### Screening crystals that contain sulfur by effective hole mass

The search covers 9 crystals that contain sulfur. The goal is an effective hole mass of 0.464 mₑ within 0.040 mₑ, calculated for each candidate in turn with PBEsol in VASP.

Earlier calculations give the minimum direct gap for every candidate. We collect these values in the following table.

```
candidate          minimum direct gap (eV)
Cd2SeS (Pm)                            0.7
HfSnS4 (P-4m2)                         1.1
Pb5Te2SeS2 (R3m)                       1.2
YAlS3 (R-3c)                           1.3
Rb2LiVS4 (Fddd)                        1.5
Mg2Cd2TeS3 (P3m1)                      0.3
Mg2Cd3SeS4 (Imm2)                      0.8
CsNaS (P4/nmm)                         2.6
ZnCdHgS3 (Imm2)                        0.6
```

For crystals that contain sulfur, previous calculations show that minimum direct gap and effective hole mass mostly rise together. A larger minimum direct gap thus points to a larger effective hole mass, and we choose accordingly.

HfSnS4 comes first, with an effective hole mass of 0.639 mₑ.

The value is too high. Next is Mg2Cd3SeS4, whose minimum direct gap of 0.8 eV is smaller, and the result is 0.450 mₑ.

That matches the target of 0.464 mₑ, and the search ends after two runs.